This section seeks, among 10 single layers, a crystal whose ionisation energy equals 5.157 eV to within 0.080 eV, with each candidate calculated in turn using r2SCAN as implemented in GPAW 26.7.0. Before these calculations were carried out, the crystal structures had been relaxed with a different method, rev-vdW-DF2. As a starting point, the table below collects the band gap of each candidate, as obtained in earlier calculations.

| candidate | band gap (eV) |
|---|---|
| BN | 5.253 |
| HfS2 | 1.400 |
| SnSb2Te4 | 0.825 |
| WO2 | 1.543 |
| WS2 | 2.018 |
| GaSBr | 1.776 |
| Ge4Se3S | 1.441 |
| Ge2TeSe | 0.647 |
| BP | 1.099 |
| Ge2PBr | 1.436 |

Among single layers, a larger band gap has mostly gone together with a higher ionisation energy in earlier results, which provides a guide for the search.

1. Starting with WS2, the calculation gives an ionisation energy of 5.910 eV.
2. The result lies above the target, so the next candidate should have a smaller band gap. This is BP, whose band gap is 1.099 eV, and it yields 5.282 eV.
3. Drawing a straight line through the two most recent results places the target near a band gap of 0.916 eV, so SnSb2Te4, the closest of those left at 0.825 eV, is calculated next and yields 4.987 eV.

After three runs, the search ends without a match. Taken together with the rule that guided the selection, the results so far place the wanted crystal at a band gap between 0.825 eV and 1.099 eV, yet none of the candidates still untried falls within that interval. The closest result obtained was that of BP, at 5.282 eV.